For ZrRuAs (P-62m), the strain along [1-100] under uniaxial stress that brings the transverse strain to −0.59 % within 0.06 % was sought through calculations with r2SCAN in the unnamed plane-wave code. No settings other than -2, -1, +1 and +2 % can be used in the calculations.

The search was begun at +1 %, where −0.31 % was obtained. Because a crystal that is stretched in one direction usually shrinks across it, a value that is too high indicates on which side the next setting should lie. Accordingly, +2 % was tried, with a result of −0.60 %. This result is within the tolerance, so the search was concluded.